A search among crystals that contain niobium for a chosen bulk modulus

In this section I look among 8 crystals that contain niobium for one whose bulk modulus is 170.51 GPa, to within 4.00 GPa. Each candidate was calculated in turn with PET-OMat-S, using UPET. The following table summarises the volume per atom of each candidate, taken from calculations carried out earlier.

```
candidate  structure  volume per atom (Å³)
ZrNb3C2N2       P3m1                11.448
Nb5S4           I4/m                17.529
TaNb2AsP2         Cm                16.632
NbW2CN2        P-6m2                10.677
HfTaNbC3        I4mm                11.686
TiTaNbCo9       Amm2                11.845
NbP           I4_1md                16.154
TiNb5CN5        P4mm                10.946
```

For crystals that contain niobium, previous results indicate that the bulk modulus is mostly lower when the volume per atom is larger. This tells me which candidate to take next. The first candidate is TiTaNbCo9, with a bulk modulus of 211.77 GPa. As the value is too high, I went on to TaNb2AsP2, whose volume per atom of 16.632 Å³ is larger. The calculation gives 183.21 GPa. This is too high, so I turned to a crystal with a larger volume per atom: Nb5S4, whose volume per atom is 17.529 Å³. It gives 138.24 GPa. The search therefore ends without a match. Taken together with the rule I followed in choosing candidates, the results so far place the wanted crystal at a volume per atom between 16.632 Å³ and 17.529 Å³, yet none of the candidates I have not tried falls in that interval. The nearest result came from TaNb2AsP2, at 183.21 GPa.